Goal: find the biaxial strain in its plane at which ZrPtSe3S (single layer) has a band gap of 0.586 eV, give or take 0.010 eV. Method: PBE in GPAW 26.7.0. For this check, the available settings are -1.5, -0.75, 0, +0.75 and +1.5 %, so the answer has to come from one of those.

First run at 0 %: 0.636 eV.

Above target. To see which way to go, the next run is at -1.5 %, with 0.531 eV.

A linear estimate gives about -0.71 %. The closest available setting is -0.75 %, with 0.587 eV.

That is within the tolerance, so the search stops here.